It is to be determined at which biaxial strain in the (11-20) plane the density of Ta2Al3C4 (P6_3/mmc) is 8.293 g/cm³, with a tolerance of 0.020 g/cm³. PBEsol calculations in Quantum ESPRESSO are used for this. The choice of setting is confined to -2, -1, 0, +1 and +2 %, as runs cannot be performed anywhere else.

A first run was made at 0 %, giving 8.195 g/cm³.

The result so far is too low. Given that stretching a crystal usually lowers its density, the appropriate next setting is -2 %, and the value obtained with it is 8.410 g/cm³.

The linear estimate based on the last two runs is about -0.9 %. Since -1 % is the nearest available setting, it was chosen, giving 8.303 g/cm³.

As the target is reached within the tolerance, the search is stopped. Three runs were made in all.